# Tuning the density of Si5Ge7 (Cm) by biaxial strain in the (001) plane

At what biaxial strain in the (001) plane is the density of Si5Ge7 (Cm) equal to 4.311 g/cm³, within 0.010 g/cm³? We answer with Tersoff runs in LAMMPS. We may compute the crystal at -3.6, -2.4, -1.2 and 0 % and at no other setting.

We begin at -3.6 % and obtain 4.385 g/cm³.

The value is too high. We know that stretching a crystal usually lowers its density, so -2.4 % is the setting to try, and it yields 4.315 g/cm³.

Close enough to 4.311 g/cm³, within the tolerance. Done.